I searched 12 crystals of space group P4/mmm that contain carbon for a density of 9.147 g/cm³, allowing 0.200 g/cm³. The calculations were made with optB88-vdW in CP2K, one candidate after another.

The table below lists the mean atomic mass of each candidate, which was known beforehand:

```
candidate	mean atomic mass (u)
HfTiC2	62.6
TaNbC2	74.5
HfTaC2	95.9
Sc2CN	29.0
Ti2TaNbC4	52.2
HfWCN	97.1
TaMoC2	75.2
HfTiCN	63.1
TiTaC2	63.2
Nb2CN	53.0
Hf2TaNbC4	84.9
TaVC2	64.0
```

Earlier results for crystals of space group P4/mmm that contain carbon show that those with a higher mean atomic mass mostly have a higher density. I used this to guide the choice of candidates. For TaMoC2, the first candidate, the result was 11.474 g/cm³. The result being too high, the next candidate was HfTiC2, which has a lower mean atomic mass (62.6 u). It gave 9.073 g/cm³. This is the crystal sought. The search took two runs in total.